## Screening crystals that contain tungsten for a crystal with a given minimum direct gap

The question here is which of 13 crystals that contain tungsten has a minimum direct gap of 0.958 eV, within 0.030 eV. The minimum direct gap is calculated with PBE in GPAW, one candidate at a time. These calculations start from structures previously relaxed with PBE+D3(BJ).

The mean atomic mass of each candidate is already known and is listed below.

```
candidate,structure,mean atomic mass (u)
WMoSe2S2,P-6m2,83.6
W4Se5S3,P3m1,102.2
WS2,R3m,82.7
W2TeS3,Pmn2_1,98.6
WMoSe4,C2/m,99.3
WS2,P6_3/mmc,82.7
WSeS,R3m,98.3
W4Te3Se5,P3m1,126.1
WMoSe4,P-6m2,99.3
W2SeS3,P3m1,90.5
W2SeS3,Cm,90.5
W4Se7S,P3m1,110.0
WMoTe4,P-6m2,131.7
```

In earlier results for crystals that contain tungsten, the mean atomic mass and the minimum direct gap mostly move in opposite directions, those with a higher mean atomic mass having a smaller minimum direct gap. We follow this trend in choosing.

A first calculation for W2SeS3 (Cm) yields a minimum direct gap of 1.518 eV. The result is too high. Following the rule of thumb, we pick W4Se7S, which has a higher mean atomic mass of 110.0 u, and obtain 1.092 eV. This is too high, so we turn to a crystal with a higher mean atomic mass: W4Te3Se5, with 126.1 u. It gives 1.000 eV. The value lies above the target, so the next candidate should have a higher mean atomic mass. We choose WMoTe4 (131.7 u) and obtain 0.968 eV. The result agrees with 0.958 eV within the tolerance, so this is the crystal that was sought.